Finding the pressure that gives SrIBr (P4/nmm) a set lattice parameter a

Search over pressure for SrIBr (P4/nmm): the lattice parameter a should come to 5.3570 Å within 0.0040 Å. Calculations: PBE+D3(BJ), Quantum ESPRESSO. Only the settings 0, 0.5, 1 and 1.5 GPa are open for runs.

Starting at 0 GPa, the result is 5.4201 Å. The last result is too high, and pressure usually shortens the lattice parameters. The next run therefore uses 1 GPa and gives 5.3596 Å. This is within the tolerance, so the search ends.